The density of ZrSiGe2O8 (C2) depends on the biaxial strain in the (001) plane. We look for the setting that gives 3.00 g/cm³, within 0.02 g/cm³. Each run uses PBE in CP2K. Our data set gives results at -3, -1.5, 0, +1.5 and +3 % only.

Run one uses 0 % and yields 3.08 g/cm³. Physics points the way here: stretching a crystal usually lowers its density. With the value too high, we pick +3 %. The result is 2.90 g/cm³. A straight line through the last two runs reaches the target at about +1.3 %. The nearest available setting is +1.5 %. It gives 2.99 g/cm³. This lies within the tolerance of the target, so the search ends.